Our question: among 12 crystals that contain lead, which one has a formation energy of -2.408 eV/atom, to within 0.100 eV/atom? Each candidate is calculated separately with PBEsol in Quantum ESPRESSO 7.5. From earlier calculations, we already know the volume per atom of each candidate. They are listed here.

\begin{tabular}{lrr}
\hline
candidate & structure & volume per atom (Å³) \\
\hline
Zr2SnPb3O9 & P4mm & 14.171 \\
RuSnPb2O6 & I4/m & 12.870 \\
RbPbBr3 & cubic perovskite & 40.047 \\
LaPb2PO6 & Fm-3m & 13.210 \\
ZrTi2Pb3O9 & P4/mmm & 12.788 \\
CaPbF4 & R-3m & 15.170 \\
Pb6SeS5 & P-3m1 & 26.143 \\
PdPbO2 & Imma & 14.915 \\
ZrNbPb2O6 & R3m & 13.841 \\
BaLaPbPO6 & F-43m & 13.471 \\
MgGePb2N4 & Aem2 & 15.246 \\
Si5Pb3 & P3m1 & 25.898 \\
\hline
\end{tabular}

Among crystals that contain lead, earlier results show that the formation energy is mostly higher when the volume per atom is larger. This guides our choice of candidate.

First up is Pb6SeS5, for which we obtain -0.556 eV/atom.

To bring the value down toward the target, we try ZrTi2Pb3O9, with a smaller volume per atom of 12.788 Å³. The result is -2.396 eV/atom.

This lies within the tolerance, so the search ends with this crystal.